We search 10 crystals with the Heusler structure for an elastic constant C12 of 154.87 GPa, within 3.00 GPa. One candidate is calculated at a time, with PBEsol in VASP. For each candidate, the mean nearest-neighbour distance is known from earlier calculations. The table shows these values.

| candidate | mean nearest-neighbour distance (Å) |
|---|---|
| YAg2Sn | 2.99 |
| ScAlAu2 | 2.82 |
| ScAlCu2 | 2.66 |
| AgRu2W | 2.67 |
| ScAlAg2 | 2.82 |
| AlGaNi2 | 2.48 |
| LiAg2Si | 2.67 |
| Al2CoAg | 2.60 |
| CdCu2Pb | 2.84 |
| VInFe2 | 2.55 |

In earlier results for crystals with the Heusler structure, the mean nearest-neighbour distance and the elastic constant C12 mostly move in opposite directions. A larger mean nearest-neighbour distance points to a lower elastic constant C12. This guides the search. The search begins with AlGaNi2, which gives 160.78 GPa. The result is above the target. Next is VInFe2, whose mean nearest-neighbour distance is larger, at 2.55 Å. It gives 155.50 GPa. This crystal is the match. The search took two runs.